Our target is a volume per atom of 21.873 Å³ for SiGe (Pm), within 0.070 Å³. We vary the biaxial strain in the (001) plane and calculate each setting with PBE in GPAW 26.7.0. We restrict the search to -1, 0, +1 and +2 %, since the setup allows runs at these settings only.

At 0 %, the first calculation yields 22.062 Å³.

The current value is too high, and stretching a crystal usually gives it more volume. The next run therefore uses -1 % and returns 21.695 Å³. No setting meets the tolerance. The neighbouring settings -1 % and 0 % bracket 21.873 Å³, and -1 % comes closest with 21.695 Å³. Interpolating linearly between them puts the target at about -0.5 %.